BaLiF3 (cubic perovskite): finding the pressure that gives a wanted lattice parameter a

At what pressure does the lattice parameter a of BaLiF3 (cubic perovskite) reach 3.8852 Å, within 0.0060 Å? Calculations with PBEsol in CP2K were used to find out. Bear in mind that we can only look at 0, 2, 4, 6 and 8 GPa, since those are the settings for which runs can be done here.

A first calculation at 4 GPa yields 3.9322 Å. The value so far is too high. Since pressure usually shortens the lattice parameters, the next setting to try is 8 GPa, which gives 3.8819 Å. That meets the target within the tolerance, which ends the search after two runs.